## BaZr2PbO6 (Pmm2): adjusting biaxial strain in the (001) plane to reach a given band gap

The question is which biaxial strain in the (001) plane gives BaZr2PbO6 (Pmm2) a band gap of 3.511 eV, allowing a deviation of 0.010 eV. I answer it with CP2K, at the PBEsol level. The available settings are limited to -3, -2, -1 and 0 %. No other settings can be run.

The first run, at 0 %, gives 3.277 eV. I began at an extreme setting, and the value came out too low. That leaves the settings on a single side, and of these I take −1 % next. The result is 3.388 eV. From the last two runs, a straight line points to about −2.1 %. At −2 %, the nearest available setting, the result is 3.515 eV. This meets the target of 3.511 eV within the tolerance, so no further run is needed.

The following table collects the runs I have described, kept in the order I ran them.

| strain (%) | band gap (eV) |
|---|---|
| 0 | 3.277 |
| −1 | 3.388 |
| −2 | 3.515 |